**Value of biaxial strain in its plane giving a required electron affinity for AlCl3 (single layer)**

Runs with PBE in VASP determine at which biaxial strain in its plane the electron affinity of AlCl3 (single layer) comes to 2.523 eV, within 0.020 eV. The settings open to calculation are 0, +1, +2 and +3 %, and no others.

At 0 % the result is 2.413 eV. Run one, at the limit of the range, gave too low a value, which leaves the settings on one side. Of these, +2 % is next and yields 2.679 eV.

The last two runs, joined by a straight line, put the target at about +0.8 %. The run at +1 %, nearest available, gives 2.522 eV. This meets the target within the tolerance. The search ends after three runs.